Which of 10 crystals that contain barium has a linear thermal expansion coefficient at 300 K of 5 ×10⁻⁶/K, to within 1 ×10⁻⁶/K? Calculations with PET-OMAD-S in UPET, one candidate at a time, answer this. Earlier calculations give the following shear moduli for the candidates.

| candidate | shear modulus (GPa) |
|---|---|
| BaSrLi2P2 (Imm2) | 30.5 |
| Ba3SrF8 (Pm-3m) | 24.1 |
| BaSrAl8 (Cmmm) | 20.2 |
| BaSr2Al3Si3H3 (R3) | 38.3 |
| BaCaS2 (P4/mmm) | 30.1 |
| Ba2WMoO8 (I-4) | 24.5 |
| BaAl4 (Fmmm) | 26.2 |
| BaTaO3 (cubic perovskite) | 95.0 |
| BaSr3 (Fm-3m) | 6.3 |
| BaZnAsF (P4/nmm) | 28.6 |

Among crystals that contain barium, a higher shear modulus has mostly gone with a smaller linear thermal expansion coefficient at 300 K in earlier results. We use this to choose the next candidate.

We start with BaSr2Al3Si3H3, which gives 15 ×10⁻⁶/K. This is above the target, so we move to a crystal with a higher shear modulus, namely BaTaO3 (95.0 GPa), which gives 6 ×10⁻⁶/K. That makes this the crystal we were after, and the search is complete.